Crystals that contain barium: locating a crystal with a chosen elastic constant C33

The goal is an elastic constant C33 of 93 GPa, within 10 GPa. We test 16 crystals that contain barium one by one, using SevenNet-0 in SevenNet. Earlier calculations provide the following values of volume per atom.

```
candidate   structure  volume per atom (Å³)
Ba2Nb3PbO9     P4/mmm                 14.17
BaSrRu2O6      P4/mmm                 13.02
BaSrIrO4         I4mm                 15.12
Ba2Sn3PbO9     P4/mmm                 14.48
Ba2Hf2SO5      I4/mmm                 16.44
BaCaNb2O6      P4/mmm                 13.80
Ba2TiNbSe6      P-3m1                 26.76
BaNaTi2O6      P4/mmm                 12.50
Ba2InAgO4      P4/mmm                 19.54
Ba3SeO2         P-3m1                 26.41
BaLiBi          P-62m                 35.39
Ba3HfO5        I4/mcm                 19.43
Ba4MgCdSn2       R-3m                 39.04
BaSrGe2O6      P4/mmm                 12.07
BaGeO3       P6_3/mmc                 14.84
BaHf2SnO6      P4/mmm                 14.54
```

Earlier results for crystals that contain barium show that a larger volume per atom mostly goes with a lower elastic constant C33. This guides the choice.

First, BaLiBi: the elastic constant C33 is 52 GPa.

Below the target, the search moves to a smaller volume per atom and takes Ba2TiNbSe6 (26.76 Å³). This gives 62 GPa.

Since this is too low, a crystal with a smaller volume per atom is taken next: Ba3SeO2, with a volume per atom of 26.41 Å³, which gives 87 GPa.

This crystal is the one sought, and the search stops.